Crystals of space group P31m that contain nitrogen: crystal with a given electronic permittivity

Target: an electronic permittivity of 6.3 within 0.1. Candidates: 8 crystals of space group P31m that contain nitrogen. Calculations: PBEsol, Quantum ESPRESSO, one at a time.

Band gap of the candidates, from earlier calculations:

| candidate | band gap (eV) |
|---|---|
| Al6P5N | 1.4 |
| Al5GaN6 | 3.7 |
| Al2Ga3InN6 | 2.1 |
| ZrTi2Zn3N6 | 1.4 |
| Al2GaB3N6 | 3.8 |
| Y3Al2InN6 | 1.2 |
| AlIn2Si3C3N3 | 2.3 |
| Al2InSi3C3N3 | 2.9 |

Earlier results for crystals of space group P31m that contain nitrogen show that those with a larger band gap mostly have a lower electronic permittivity. This guides the choice among the candidates. Run 1, Y3Al2InN6: 6.7. Above the target, so the choice moves to a larger band gap. Al6P5N (1.4 eV) gives 8.4. The result for Al6P5N moved away from the target, against the rule of thumb. So band gap is not all that counts. The search continues. Since the last result is too high, the next candidate has a larger band gap: AlIn2Si3C3N3, at 2.3 eV, giving 6.7. Too high. Next candidate, larger in band gap: Al2InSi3C3N3 (2.9 eV), with 6.3. The result matches the target 6.3, so this is the crystal looked for. The search stops after four runs.